Calculations with HSE06@PBE in GPAW serve to determine the thickness of a hydrogen-capped film with (10-10) faces at which SiC (wurtzite) reaches a minimum direct gap of 3.94 eV, within 0.01 eV. PBE was used beforehand to relax the crystal structures. The accessible settings are limited to 8, 10.7, 13.4 and 16.1 Å, and no intermediate values can be run.

Starting at 16.1 Å, the result is 3.88 eV. With the first run at the end of the available range and its result too low, all remaining candidates lie on one side. 10.7 Å is tried next and gives 4.02 eV. Since the results at 10.7 Å and 16.1 Å bracket the target, 13.4 Å is tried next and gives 3.94 eV. The search is complete, since this value is within the tolerance.